The workflow calculates the Debye temperature of 8 crystals of two elements, one at a time. It stops when a result lies within 10 K of 524 K. The calculations use rSCAN in VASP.

Earlier calculations give the volume per atom for every candidate. They are listed below.

| candidate | structure | volume per atom (Å³) |
|---|---|---|
| HfPt | CsCl type | 18.099 |
| TiPd3 | Cu3Au type | 14.762 |
| GaSb | zinc blende | 28.864 |
| BaS | rock salt | 33.438 |
| SnO2 | rutile | 12.032 |
| HfN | rock salt | 11.444 |
| CdO | rock salt | 13.122 |
| Si2Ge | I4_1/amd | 20.942 |

Earlier results cover crystals of two elements. They show that a larger volume per atom mostly comes with a lower Debye temperature. The workflow uses this to pick candidates. The search begins with BaS, which gives a Debye temperature of 258 K. This result is too low. The next candidate therefore has a smaller volume per atom. It is HfPt, with a volume per atom of 18.099 Å³. Its result is 186 K. The result for HfPt does not follow the rule of thumb. It lies further from the target. Other factors besides the volume per atom matter. Since the value is too low, the next crystal needs a smaller volume per atom. HfN has a volume per atom of 11.444 Å³. Its calculated value is 516 K. HfN gives 516 K. This meets the target of 524 K. The search took three runs.